### Screening crystals that contain oxygen by their density

Our task is to find a crystal. It should have a density of 2.31 g/cm³, within 0.20 g/cm³. The candidates are 12 crystals that contain oxygen, and we calculate them one by one with PBE in VASP. Each candidate has a known mean atomic mass. The following table lists them.

| candidate | structure | mean atomic mass (u) |
|---|---|---|
| Sn2TeO2 | P-6m2 | 79.4 |
| LiO | NiAs type | 11.5 |
| Mg2ZnO3 | Cmc2_1 | 27.0 |
| NaTa3O3 | P3m1 | 87.7 |
| SnBiO2 | Pmmm | 89.9 |
| BaMoO3 | cubic perovskite | 56.3 |
| ZnCd3O4 | P-43m | 58.3 |
| La2O | P4/mmm | 97.9 |
| Ni2O | antifluorite | 44.5 |
| ZnGa2O2 | P6/mmm | 47.4 |
| K2ZrO2 | P4/mbm | 40.3 |
| SnO3 | P4/mmm | 41.7 |

Earlier work on crystals that contain oxygen gives us a hint. If the mean atomic mass is higher, the density is mostly higher as well. We follow this hint when choosing.

The search starts at K2ZrO2. There the density is 3.40 g/cm³. The value lies above the target. The next candidate should have a lower mean atomic mass. Mg2ZnO3 has 27.0 u, and it gives 3.67 g/cm³. With Mg2ZnO3, we got further from the target. The rule of thumb did not work here. Other things besides the mean atomic mass matter. The search goes on. We are above the target and go to a lower mean atomic mass: the calculation for LiO, with a mean atomic mass of 11.5 u, yields 2.39 g/cm³. So this crystal matches the target of 2.31 g/cm³. We can stop the search now.